# Screening crystals of space group R-3m that contain aluminium by transverse speed of sound

Which of 12 crystals of space group R-3m that contain aluminium has a transverse speed of sound of 3.73 km/s, within 0.10 km/s? Each candidate is calculated in turn. The calculations use PET-MAD-S 1.6 in UPET 0.3.1. Earlier calculations give the volume per atom of each candidate. The table lists them.

| candidate | volume per atom (Å³) |
|---|---|
| YScAl2N4 | 10.566 |
| Al2CS | 11.932 |
| ScAlN2 | 9.745 |
| MgAl | 18.799 |
| AlCd | 18.938 |
| GaAlN2 | 8.781 |
| Al4GaN5 | 8.466 |
| Y5Al2N7 | 12.846 |
| ScAl2GaN4 | 9.248 |
| AlGa4N5 | 9.143 |
| Y4AlN5 | 13.403 |
| AlGaRh2 | 13.341 |

Among crystals of space group R-3m that contain aluminium, a larger volume per atom mostly goes with a lower transverse speed of sound. Earlier results show this. The choice of candidate follows from it.

First candidate: AlGa4N5. The calculation gives 4.82 km/s. The result is too high. Next comes Al2CS, with a larger volume per atom of 11.932 Å³. Its value is 5.87 km/s. With Al2CS, the result drifted away from the target. So the volume per atom is only a rough guide. The search goes on. Since the value is too high, the search moves to a larger volume per atom and takes MgAl (18.799 Å³), which yields 3.68 km/s. This crystal is the one sought. The search ends.